Finding the biaxial strain in the (0001) plane that gives LiNiO2 (R-3m) a target density

The target here is a density of 4.790 g/cm³ for LiNiO2 (R-3m), accepted within 0.010 g/cm³. Runs at different values of the biaxial strain in the (0001) plane are calculated with PET-OMat-S in UPET 0.3.1 until one meets it. Only the settings -1.6, -0.8, 0, +0.8 and +1.6 % can be computed.

The starting point is 0 %, and the result there is 4.672 g/cm³.

A result that is too low can be corrected with a known relation, namely that stretching a crystal usually lowers its density. Following it, the search continues at -1.6 %, which gives 4.787 g/cm³. The search is complete after two runs, because this value is within the tolerance.